Screening films with (001) faces for a given ionisation energy

Here we search 12 films with (001) faces for an ionisation energy of 8.26 eV, allowing 0.10 eV. The calculations use HSE06 in VASP 6.6.1 and treat one candidate at a time. We take the crystal structures as relaxed earlier with PBEsol. The table below summarizes the band gap of each candidate, taken from earlier calculations.

```
candidate        crystal structure                               film  band gap (eV)
CaBr2(001)                    Pnnm                              8.6 Å           5.66
Sc2SnSe2O3(001)                  –            10 Å, Se at the surface           0.76
SiGe2Br(001)                     –  10 Å, H-capped, Br at the surface           1.42
AlN(001)                 rock salt                             12.2 Å           4.32
InAgCl2(001)                     –             9 Å, Ag at the surface           2.96
SiO2(001)                 P4_32_12                              5.3 Å           4.98
SnSe(001)                rock salt                              8.9 Å           0.53
Zn3W3S4O8(001)                   –              7 Å, S at the surface           2.77
MgZnO2(001)                      –            11 Å, Zn at the surface           2.98
Al2Si2O7(001)                    –             9 Å, Al at the surface           6.53
LaTaO4(001)                 P2_1/c                             11.5 Å           5.42
KNaCl2(001)                      –            12 Å, Na at the surface           5.95
```

The choice is guided by what earlier results show for films with (001) faces. Within this group, a larger band gap mostly comes with a higher ionisation energy.

We begin with LaTaO4(001), which gives 6.67 eV.

This is too low, so we turn to a crystal with a larger band gap: KNaCl2(001), whose band gap is 5.95 eV. It gives 7.74 eV.

From a linear estimate based on the last two runs, the target should lie at a band gap near 6.21 eV. The closest candidate left is Al2Si2O7(001), with 6.53 eV. Its result is 8.24 eV.

This crystal is the one we were looking for, so the search ends here.